Looking for the pressure that gives RbPbI2Br (Pmmm) a lattice parameter c of 8.249 Å (within 0.020 Å). Using revTPSS in VASP 6.6.1. Settings are limited to 0, 1.5, 3 and 6 GPa. Other values cannot be run.

Initial setting 0 GPa. Got 8.449 Å. Value too high at this point. Pressure usually shortens the lattice parameters, so we try 1.5 GPa next. The run gives 8.314 Å. Right direction, not far enough. Next: 3 GPa. It gives 8.242 Å. Close enough to 8.249 Å. Search done after three runs.

Full list of runs, in sequence:

| pressure (GPa) | c (Å) |
|---|---|
| 0 | 8.449 |
| 1.5 | 8.314 |
| 3 | 8.242 |